Among 11 crystals with the spinel structure, I looked for one with a minimum direct gap of 2.552 eV, within 0.100 eV, calculating the minimum direct gap with r2SCAN in VASP for one candidate at a time. The mean atomic mass is already known for every candidate and is listed below:

| candidate | mean atomic mass (u) |
|---|---|
| CdRh2O4 | 54.6 |
| CoRh2O4 | 47.0 |
| In2CdSe4 | 94.0 |
| CdAl2O4 | 32.9 |
| Li2MoO4 | 24.8 |
| MgSc2S4 | 34.6 |
| CaCo2O4 | 31.7 |
| Ag2MoO4 | 53.7 |
| CaCo2Se4 | 67.7 |
| Mg2ZrO4 | 29.1 |
| MgIn2O4 | 45.4 |

To choose the next candidate, I relied on earlier results for crystals with the spinel structure: those with a higher mean atomic mass mostly show a smaller minimum direct gap. The first candidate was CdAl2O4, for which the minimum direct gap came out as 3.409 eV. This value is too high. A higher mean atomic mass was called for, so I chose MgIn2O4, at 45.4 u, which gave 2.576 eV. This crystal is therefore the one sought, found after two runs.